### Finding a target band gap among crystals of three elements

We search 10 crystals of three elements for a band gap of 3.616 eV, within 0.100 eV. Each candidate is calculated in turn with LDA in GPAW. The table below gives the mean nearest-neighbour distance of every candidate. These values come from earlier calculations.

| candidate | structure | mean nearest-neighbour distance (Å) |
|---|---|---|
| Y2Si2O7 | C2/m | 1.738 |
| Zr3Nb3Hg2 | R32 | 2.733 |
| Li6H5F | C2/m | 1.970 |
| CaZnO2 | P-4m2 | 2.049 |
| LaYSn6 | Fm-3m | 3.281 |
| Cr2FeSe4 | C2/m | 2.336 |
| ZnGa2S4 | I-4 | 2.287 |
| ZrBeSi | P6_3/mmc | 2.343 |
| AlInAs2 | R3m | 2.477 |
| Ta2VN3 | P-6 | 2.028 |

For crystals of three elements, a larger mean nearest-neighbour distance mostly goes with a smaller band gap. The search uses this trend to pick candidates.

Cr2FeSe4 is calculated first. It gives 0.000 eV. This is too low. So a crystal with a smaller mean nearest-neighbour distance is next: Li6H5F, with a mean nearest-neighbour distance of 1.970 Å. It gives 3.579 eV. This crystal meets the target of 3.616 eV. No more candidates need testing.